To find which of 13 crystals of space group R3 reaches a formation energy of −2.87 eV/atom within 0.10 eV/atom, calculations with LDA in SIESTA are made candidate by candidate. The volume per atom of each candidate is known from earlier calculations and is listed below.

| candidate | volume per atom (Å³) |
|---|---|
| LiTa2AgO6 | 11.084 |
| ScIn3O6 | 12.264 |
| InBAs2 | 21.651 |
| InBSb2 | 24.081 |
| Co4Si3Ge | 10.648 |
| FeRuBi2O6 | 11.662 |
| AlIn3O6 | 11.345 |
| Mg2SiGeO6 | 9.148 |
| InBP2 | 19.354 |
| GaIn6Sb7 | 33.102 |
| InBN2 | 12.020 |
| Cr2SiGeTe6 | 26.303 |
| GaIn6P7 | 24.289 |

Since earlier results for crystals of space group R3 show a larger volume per atom mostly going with a higher formation energy, the candidates are chosen accordingly.

Calculated first, Co4Si3Ge gives −0.65 eV/atom. With the result above the target, Mg2SiGeO6 is chosen for its smaller volume per atom of 9.148 Å³. It gives −2.91 eV/atom. The crystal thus meets the target within the tolerance, and the search ended.